Finding the biaxial strain in the (001) plane at which ZrHf3O8 (Amm2) has the desired band gap

Calculations with G0W0@HSE06, run in VASP, are used to find the biaxial strain in the (001) plane that gives ZrHf3O8 (Amm2) a band gap of 6.51 eV within 0.03 eV. Before these calculations, the structures were relaxed with r2SCAN, which is not the method used here. Runs may be made at 0, +1, +2 and +3 %. No other settings are possible.

The initial run at +3 % gives a value of 5.96 eV. Since the first run was made at an extreme setting and returned a value that was too low, the search can continue in one direction only. The next run used +2 % and gave 6.19 eV. Drawing a straight line through the last two results places the target at about +0.6 %. The run is made at +1 %, the nearest setting, and gives 6.40 eV. The change was in the right direction but too small. A run further on, at 0 %, gives 6.53 eV. The target is 6.51 eV, and this result falls within the tolerance. The search ends after four runs. By interpolation between the runs, the exact value of 6.51 eV corresponds to about +0.15 %.